**Finding a crystal with a given density among crystals that contain titanium**

This search covers 13 crystals that contain titanium. The target density is 7.3 g/cm³, with a tolerance of 0.2 g/cm³. One candidate at a time is calculated with AM05, using SIESTA 5.4.2.

For every candidate, the mean atomic mass is known beforehand. The following table gives it.

```
candidate      structure  mean atomic mass (u)
MgHfTiPbO6         F-43m                    55
KLaTi2O6           I-42m                    37
TiSi2               Fddd                    35
TiAg             WC type                    78
CaTiO3              P4mm                    27
TiMoN2             P-6m2                    43
HfTiO4              P2/c                    48
TiNbCu6             Pmm2                    65
Ti2WSi2           P4/mbm                    67
KLaTiO4           P4/nmm                    41
TiNb2CoCu6          P4mm                    67
BaSrTi2O6           Amm2                    42
Ti2Tl2AsPSe10         Cm                    88
```

Earlier results for crystals that contain titanium show a pattern. Those with a higher mean atomic mass mostly have a higher density. This guides our choice among them. TiNbCu6 is the first candidate. It gives a density of 8.7 g/cm³. This is above the target. A lower mean atomic mass should help. MgHfTiPbO6 has a mean atomic mass of 55 u, and its result is 7.3 g/cm³. This crystal meets the target within the tolerance. No further candidates are needed.